At which biaxial strain in the (100) plane does the volume per atom of SnO2 (rutile) come to 11.85 Å³, within 0.02 Å³? I answered this with PBEsol calculations in the unnamed plane-wave code. The settings are limited to -3.6, -2.4, -1.2 and 0 %, so any run has to use one of them.

My first run was at 0 %. It gave 12.18 Å³.

At this point the result was too high. It is known that stretching a crystal usually gives it more volume, and that told me which side to search on. The next setting was −2.4 %, with a result of 11.97 Å³.

A linear estimate from the last two runs points to about −3.8 %. I used −3.6 %, the closest available setting, and it gave 11.84 Å³.

Since this lies within the tolerance, no further runs were needed. The search took three runs in total.